This part records a search among 11 crystals that contain lithium for a density of 6.81 g/cm³, within 0.30 g/cm³. Each candidate was calculated on its own with PBEsol in VASP. I already had the mean atomic mass of each candidate. The list follows.

| candidate | structure | mean atomic mass (u) |
|---|---|---|
| NaLi5 | P-3m1 | 9.62 |
| NaLiSb2F12 | R-3m | 31.34 |
| NaLiO2 | P3m1 | 15.48 |
| Li2GaPt | F-43m | 69.67 |
| LiMg2 | P-62m | 18.52 |
| KLiTa2O6 | C2 | 50.39 |
| Li3AgC2O6 | P1 | 20.73 |
| LiLaBi2 | P4/nmm | 140.95 |
| LiNiO2 | P4/mmm | 24.41 |
| CsLiS | P6_3/mmc | 57.30 |
| LiBiO3 | R3 | 52.78 |

I chose candidates using a trend from earlier results for crystals that contain lithium. Within this group, a higher mean atomic mass is mostly accompanied by a higher density.

I started with Li3AgC2O6, whose density came out as 3.20 g/cm³.

Too low. I picked Li2GaPt next, with a higher mean atomic mass of 69.67 u, and obtained 8.63 g/cm³.

A straight line through the last two results puts the target at a mean atomic mass of about 53.27 u. Of the candidates left, LiBiO3 comes nearest with 52.78 u, and it gave 6.98 g/cm³.

That is the crystal I was looking for: LiBiO3, with 6.98 g/cm³, found in three runs.